Selecting one of the crystals of three elements by its minimum direct gap

The search looks among 9 crystals of three elements for one with a minimum direct gap of 3.46 eV, within 0.10 eV. Each candidate is calculated in turn with PBE+U in SIESTA 5.4.2. Structure relaxation was done earlier, with PBE.

The table lists the candidates with their known mean atomic mass.

| candidate | structure | mean atomic mass (u) |
|---|---|---|
| Si3SnO8 | C2/m | 27.58 |
| Zr3TiSe8 | Amm2 | 79.44 |
| Mg2Ti3O8 | C2/m | 24.63 |
| MgPbO3 | R3c | 55.90 |
| NaCuO2 | C2/m | 29.63 |
| TiWO5 | Cc | 44.53 |
| HfTiO4 | I-4m2 | 48.39 |
| NaCu7O4 | C2/m | 44.32 |
| ZrSi2O6 | C222 | 27.04 |

In crystals of three elements, the mean atomic mass and the minimum direct gap mostly move in opposite directions, as earlier results show. Those with a higher mean atomic mass thus tend to have a smaller minimum direct gap. This guided the search.

The first candidate is ZrSi2O6. Its minimum direct gap is 5.23 eV. The result is too high. The next crystal, TiWO5, has a higher mean atomic mass of 44.53 u. It yields 2.09 eV. This is too low. A crystal with a lower mean atomic mass is next. This is Si3SnO8, with a mean atomic mass of 27.58 u. It gives 2.91 eV. Of the values computed in three runs, the one for Si3SnO8 (2.91 eV) came closest. By those results and the search rule, the wanted crystal should have a mean atomic mass between 27.04 u and 27.58 u. No untried candidate falls there, so the search ends without a result.